At which biaxial strain in the (001) plane does the mean nearest-neighbour distance of Na9Sn4 (Cmcm) hit 3.1248 Å, within 0.0005 Å? We find out by running PBEsol calculations in the unnamed code. We can run the calculations at 0, +1, +2 and +3 % and at no other settings.

We start at +2 % and get 3.1274 Å.

So far the result is too high. We know that stretching a crystal usually moves its atoms apart, so that points to 0 % as the next setting. It gives 3.1201 Å.

A linear estimate from the last two points puts the target near +1.3 %, so we run the closest setting, +1 %, and get 3.1246 Å.

Close enough to the target of 3.1248 Å, so we are done after three runs.